### Searching crystals that contain boron for a target band gap

This section searches 11 crystals that contain boron for one whose band gap is 0.36 eV, within 0.05 eV. Each candidate is calculated in turn with r2SCAN in VASP 6.6.1. The table below collects the formation energy of the candidates, as found in earlier calculations.

| candidate | formation energy (eV/atom) |
|---|---|
| Cr2AlB (P6_3/mmc) | 0.0254 |
| AlGa2BAs4 (Cm) | -0.2893 |
| YScB2S6 (R-3) | -1.3386 |
| ScZn3B (Pm-3m) | 0.2064 |
| Al2In2BP5 (Cm) | -0.3819 |
| AlGaInBP4 (Pm) | -0.3203 |
| ScB2C2 (P4/mbm) | -0.5059 |
| ScAlBN3 (P-3m1) | -0.7583 |
| GaB3P4 (Cm) | -0.3160 |
| Al4GaB3P8 (Cm) | -0.3728 |
| GaB2SbAs2 (I-4m2) | 0.0645 |

Since earlier results for crystals that contain boron show that those with a higher formation energy mostly have a smaller band gap, the formation energy of each candidate offered a guide to where its band gap would lie.

For the first candidate, YScB2S6, the calculated band gap is 2.05 eV.

This is above the target, and AlGa2BAs4 is chosen next for its higher formation energy of -0.2893 eV/atom. It yields 0.80 eV.

A straight line through the last two results puts the target at a formation energy of about 0.0801 eV/atom. Of the candidates left, GaB2SbAs2 comes nearest (0.0645 eV/atom), and it gives 0.38 eV.

This crystal is the one that was looked for, and the search ends after three runs.